Here 9 crystals of space group P6_3mc that contain nitrogen are screened for an elastic constant C12 of 231.60 GPa, with a tolerance of 7.00 GPa, by calculating one candidate after the other with PBEsol in the unnamed code.

From earlier calculations, the mean nearest-neighbour distance of each candidate is already known:

\begin{tabular}{lr}
\hline
candidate & mean nearest-neighbour distance (Å) \\
\hline
WMo3N4 & 2.14 \\
H4NF & 1.15 \\
AlGa2N3 & 1.92 \\
AlIn2N3 & 2.02 \\
CuSeCN & 1.51 \\
MoN & 2.13 \\
Ga2InN3 & 1.97 \\
Y2AlN3 & 2.06 \\
AlGaInN3 & 1.94 \\
\hline
\end{tabular}

For crystals of space group P6_3mc that contain nitrogen, earlier results show that the elastic constant C12 is mostly higher where the mean nearest-neighbour distance is larger, so the search follows that trend. MoN was calculated first and gives an elastic constant C12 of 209.21 GPa. The result is too low, so a crystal whose mean nearest-neighbour distance is larger comes next. That is WMo3N4 (2.14 Å), which gives 231.99 GPa. This is the crystal we were looking for, so the search stops here.